Among 9 crystals that contain nitrogen, one is sought whose density equals 6.080 g/cm³ to within 0.100 g/cm³. Candidates are calculated one by one with SCAN in GPAW.

The candidates and their known mean atomic masses are listed here.

| candidate | mean atomic mass (u) |
|---|---|
| AlGaIn2N4 (P3m1) | 47.80 |
| Sc2AlN3 (P-3m1) | 26.49 |
| AlN (zinc blende) | 20.49 |
| AlBN2 (P3m1) | 16.45 |
| GaBN2 (P3m1) | 27.14 |
| KCNO (R3m) | 20.28 |
| BaTaNO2 (P4/mmm) | 72.86 |
| InBN2 (P3m1) | 38.41 |
| AlN (wurtzite) | 20.49 |

In earlier results for crystals that contain nitrogen, the mean atomic mass and the density mostly rise together: a higher mean atomic mass comes with a higher density. The search uses this.

AlN (wurtzite) is calculated first and gives a density of 3.271 g/cm³.

To raise the value, a candidate with a higher mean atomic mass is taken: AlGaIn2N4, at 47.80 u. The result is 6.016 g/cm³.

This is the crystal sought. The search ends after two runs.